A search over the biaxial strain in the (001) plane for a given in-plane stress of ZnCd2Te2S (Imm2)

The exercise asked at which biaxial strain in the (001) plane the in-plane stress of ZnCd2Te2S (Imm2) reached -0.58 GPa, within 0.10 GPa. Calculations with LDA in VASP were used to answer it. Runs could be carried out only at -2, -1, +1 and +2 %, so the search was restricted to these settings.

The search started with a run at +2 %, which gave 1.01 GPa.
Given a value that was too high, and given that more stretching needs more tensile stress, the search moved to +1 %. The calculation returned 0.52 GPa.
According to a straight line through the two latest points, the target lay near -1.2 %. A run at -1 %, as close to this as possible, gave -0.56 GPa.
With the result inside the tolerance around the target of -0.58 GPa, the search finished after three runs.